Adjusting share of Si replaced by Ga to reach a target lattice parameter a in Zr2TiNiSi4 (Pm)

The task is to find the share of Si replaced by Ga that brings the lattice parameter a of Zr2TiNiSi4 (Pm) to 5.124 Å within 0.006 Å. To this end, calculations were performed with PET-OMat-S in UPET. The runs are restricted to 0, 6.25, 12.5 and 25 %, and no other settings are available.

The initial run was made at 25 % and produced 5.207 Å.

The first run used the setting at one end of the range, and its value came out too high. That leaves only the settings on one side, so 6.25 % is tried next. It gives 5.121 Å.

The tolerance is met, and the search is accordingly closed.

Between the runs, an interpolation places the exact value of 5.124 Å at about 6.90 %.